At which biaxial strain in the (010) plane does the mean nearest-neighbour distance of Mn2CuBiTe4 (Cm) come to 2.734 Å, within 0.002 Å? We answer this with PBE calculations in GPAW 26.7.0. The available settings are 0, +1.5, +3 and +4.5 %. No others can be used.

We start at +4.5 %. The result is 2.747 Å. The value so far is too high. We know that stretching a crystal usually moves its atoms apart. The next setting is therefore +3 %. It gives 2.735 Å. This is within the tolerance. The search ends.